**Crystals of space group Immm screened by Fermi velocity**

Here we search 10 crystals of space group Immm for a Fermi velocity of 4.6 ×10⁵ m/s. The tolerance is 0.1 ×10⁵ m/s. We calculate one candidate after the other with PBEsol in ABINIT.

Each candidate comes with a known mean atomic mass, listed here:

```
candidate  mean atomic mass (u)
HfTaSi2                     104
TaVSi2                       72
NbVSi2                       50
TaNbSi2                      83
TaPd2                       131
TiTaSi2                      71
ZrVSi2                       50
ZrTaSi2                      82
TiVSi2                       39
InBi                        162
```

We can lean on earlier results for crystals of space group Immm. In those, crystals with a higher mean atomic mass mostly had a higher Fermi velocity. The choice follows this trend. We start with TaNbSi2. The result is 7.5 ×10⁵ m/s. The result is too high. We move to a lower mean atomic mass and take TiVSi2 (39 u). It gives 4.1 ×10⁵ m/s. Too low. The next candidate should have a higher mean atomic mass. We choose ZrVSi2, whose mean atomic mass is 50 u, and get 4.6 ×10⁵ m/s. That is close enough to 4.6 ×10⁵ m/s. This crystal is the one we wanted.